Search over pressure for CuSbS2 (R3m). Target lattice parameter a: 3.422 Å ± 0.010 Å. Method PBEsol, program VASP. We can compute at 0, 2, 4 and 8 GPa, and at no setting in between.

The starting run, at 0 GPa, yields 3.694 Å. As pressure usually shortens the lattice parameters, a value that is too high calls for a step toward 4 GPa. That run gives 3.532 Å. Straight-line estimate: 6.7 GPa. Next run at 8 GPa, the nearest available, returns 3.426 Å. Close enough to the target of 3.422 Å. Search finished.